### Si3N4 (P6_3/m): reaching a target maximum zone-centre phonon frequency without LO shift by varying the biaxial strain in the (0001) plane

For Si3N4 (P6_3/m), the task is to find the biaxial strain in the (0001) plane at which the maximum zone-centre phonon frequency without LO shift comes to 1075.7 cm⁻¹, give or take 4.0 cm⁻¹. The runs were done with PBEsol in VASP. One thing to be aware of is that the setting cannot be varied freely. Runs are possible at -2.4, -1.2, 0, +1.2 and +2.4 % and at no other values.

I started at 0 %, which gives 1040.5 cm⁻¹. The value is too low, but a single run cannot show which way the setting should change. A second run at +1.2 % gives 1019.2 cm⁻¹. Drawing a straight line through the last two results puts the target at roughly -2.0 %. The closest setting I could use is -2.4 %, and it gives 1077.2 cm⁻¹. Since this is within the tolerance, the search is finished, with three runs in total.